Which of 16 crystals that contain gallium has a shear modulus of 31.16 GPa, within 2.00 GPa, is examined here with PET-OMat-S in UPET 0.3.1, the shear modulus being calculated for one candidate at a time. For each candidate, the mean nearest-neighbour distance obtained in earlier calculations is given in the table below.

| candidate | mean nearest-neighbour distance (Å) |
|---|---|
| Ga2Ru3Sb2 (C2/m) | 2.577 |
| AlGa2In3N6 (Cm) | 1.997 |
| Ga3InAs4 (P3m1) | 2.517 |
| AlGaInSb3 (Cc) | 2.721 |
| Mn4GaCo2Si (P-4m2) | 2.449 |
| Al8GaInP10 (Pm) | 2.387 |
| La2Ga4NiPd (Amm2) | 2.662 |
| GaIn2SbAs2 (Imm2) | 2.592 |
| YScGa2N4 (Pm) | 2.022 |
| Zn3GaNi3Pb (Amm2) | 2.538 |
| Ga3Fe3Co4Ni2 (P-3m1) | 2.461 |
| Ga2InSb2As (Imm2) | 2.595 |
| GdGa2Ni (Cmmm) | 2.575 |
| AlGaNi2 (Heusler) | 2.508 |
| Al2GaInSb4 (I-42m) | 2.716 |
| GaCdAsSe (R3m) | 2.540 |

In earlier results for crystals that contain gallium, crystals with a larger mean nearest-neighbour distance were mostly found to have a lower shear modulus, and this was taken into account in choosing the next candidate.

The first crystal examined is Ga2InSb2As, and its shear modulus is 26.27 GPa.

This result is too low, so a crystal with a smaller mean nearest-neighbour distance is taken next: GaCdAsSe, with a mean nearest-neighbour distance of 2.540 Å. It gives 24.59 GPa.

Against the expected trend, GaCdAsSe gives a value further from the target. Evidently the mean nearest-neighbour distance is not the sole factor, and further candidates are examined. To raise the result, a crystal with a smaller mean nearest-neighbour distance is selected: Ga3Fe3Co4Ni2 (2.461 Å). Its calculation yields 45.07 GPa.

A straight line through the last two results places the target at a mean nearest-neighbour distance of about 2.515 Å. Of the remaining candidates, Ga3InAs4 comes nearest (2.517 Å) and gives 32.26 GPa.

The target of 31.16 GPa is reached within the tolerance, and the search was completed after four runs with this crystal.